Among 11 crystals of space group I-4, the aim was a band gap of 2.002 eV to within 0.200 eV. Each candidate was calculated in turn with SCAN in GPAW. The geometries used here came from an earlier relaxation with PBEsol.

The table gives the mean atomic mass of each candidate, known in advance.

```
candidate	mean atomic mass (u)
ZrSi2GeO8	29.00
Cu2ZnSnSe4	78.38
Al2HgTe4	109.28
HgAl2Se4	81.49
Ba2WTeO8	59.51
AlIn4SbAs4	90.77
BPO4	17.63
Ga2HgS4	66.90
Ga2CuAgSe4	78.34
GaPO4	27.45
BaSrHfTiO6	54.73
```

Earlier results for crystals of space group I-4 showed that those with a higher mean atomic mass mostly had a smaller band gap, and this guided the choice.

The band gap of BPO4, the first candidate, was 8.095 eV.

Since the result was too high, we chose AlIn4SbAs4, with a higher mean atomic mass of 90.77 u. It gave 0.304 eV.

From a straight line through the two latest results, the target lay near a mean atomic mass of 74.83 u. We took Ga2CuAgSe4, at 78.34 u, and obtained 0.475 eV.

Since the result was too low, we chose Ba2WTeO8, with a lower mean atomic mass of 59.51 u. It gave 3.615 eV.

Following a straight line through the last two points to a mean atomic mass of about 69.18 u, we chose Ga2HgS4 (66.90 u). The result was 2.087 eV.

This was the crystal being looked for, and the search ended there.